# How the biaxial strain in the (001) plane sets the mean nearest-neighbour distance of Hf2Nb2CN3 (Pm)

At which biaxial strain in the (001) plane does the mean nearest-neighbour distance of Hf2Nb2CN3 (Pm) reach 2.196 Å, within 0.001 Å? We answer this with PBEsol calculations in VASP 6.6.1. Runs can be carried out at -0.75, 0, +0.75 and +1.5 % but not in between or beyond these settings.

Our first run is at −0.75 % and gives 2.191 Å.

So far the value is too low. Since stretching a crystal usually moves its atoms apart, the next run moves to the side that this points to, with 0 %, and gives 2.196 Å. Since this lies within the tolerance, no further runs are needed.